Among 9 crystals of space group P4mm, we look for a band gap of 4.682 eV, within 0.040 eV. One candidate at a time, DD-RSH-CAM calculations in VASP give the band gap. The crystal structures used here are relaxed beforehand with HSE06.

Below, each candidate comes with its known mean atomic mass.

```
candidate  mean atomic mass (u)
TiPbS3                    70.25
RbNbO3                    45.27
KNbO3                     36.00
BaNbNO2                   55.25
CaNbNO2                   35.80
LiNbO3                    29.57
PbTiO3                    60.61
SrNbNO2                   45.31
NaNbO3                    32.78
```

Earlier results for crystals of space group P4mm suggest a rule of thumb. If the mean atomic mass is higher, the band gap is mostly smaller, and this steers the search. Our first calculation, for NaNbO3, yields 4.049 eV. We need a higher result, so we take LiNbO3, with a lower mean atomic mass of 29.57 u. The calculation gives 4.680 eV. This crystal meets the target of 4.682 eV, so the search ends after two runs.